# Selecting from crystals that contain oxygen by band gap

The task is to find, among 9 crystals that contain oxygen, a crystal whose band gap is 0.9 eV, with a tolerance of 0.2 eV. Each candidate is calculated in turn using PBE+D3(BJ) in CP2K. The calculations use structures that had previously been relaxed with PBE.

The mean atomic mass is already known for every candidate and is listed in the table below.

```json
[
  {"candidate": "InAgSO", "structure": "P3m1", "mean atomic mass (u)": 68},
  {"candidate": "ZnAlGaO4", "structure": "R3m", "mean atomic mass (u)": 32},
  {"candidate": "Si2N2O", "structure": "Cmc2_1", "mean atomic mass (u)": 20},
  {"candidate": "Li3PO4", "structure": "Pmn2_1", "mean atomic mass (u)": 14},
  {"candidate": "MgZn4CdO6", "structure": "Cm", "mean atomic mass (u)": 41},
  {"candidate": "KAsO3", "structure": "Fd-3m", "mean atomic mass (u)": 32},
  {"candidate": "AlIn3O6", "structure": "R3", "mean atomic mass (u)": 47},
  {"candidate": "TeSeO6", "structure": "P2_1/c", "mean atomic mass (u)": 38},
  {"candidate": "Ga2CdO4", "structure": "spinel", "mean atomic mass (u)": 45}
]
```

Within crystals that contain oxygen, earlier calculations suggest that a higher mean atomic mass usually comes with a smaller band gap. That tendency guides which candidate is tried next.

First, ZnAlGaO4 is calculated, giving 1.7 eV.

Since the value exceeds the target, the next candidate should have a higher mean atomic mass. This is TeSeO6, at 38 u, which yields 0.8 eV.

That matches the target, 0.9 eV, and the search ends here.